Using LDA in SIESTA 5.4.2, we search for the biaxial strain in the (0001) plane at which the in-plane stress of MgCdS2 (R-3m) lies within 0.20 GPa of 2.11 GPa. Only the settings -1.5, -0.75, +0.75 and +1.5 % are open to calculation, so the search proceeds over this list alone.

At −0.75 %, the starting point, the result is −1.19 GPa.

So far the value is too low. Since more stretching needs more tensile stress, the next setting should lie on the side that corrects this, and we therefore try +0.75 %, which gives 1.14 GPa.

A linear estimate from the last two points puts the target at roughly +1.37 %, so the next run is at +1.5 %, the nearest setting we can use. It yields 2.22 GPa.

The result lies within the tolerance, and the search for 2.11 GPa is complete after three runs.